For W2MoSi6 (C222), the biaxial strain in the (100) plane is varied until the in-plane stress is -11.7 GPa within 1.0 GPa. Each run is a PET-OMat-S calculation in UPET. We can run at -2.4, -1.2, +1.2 and +2.4 %, nothing in between.

First run at +2.4 % gives 9.8 GPa. Current result too high, and more stretching needs more tensile stress, so the search moves to +1.2 %. Result: 5.2 GPa. Following a straight line through the last two runs, about -3.2 % should hit the target. At -2.4 %, the nearest setting available, the result is -12.1 GPa. The search ends with this run, as the result lies within the tolerance.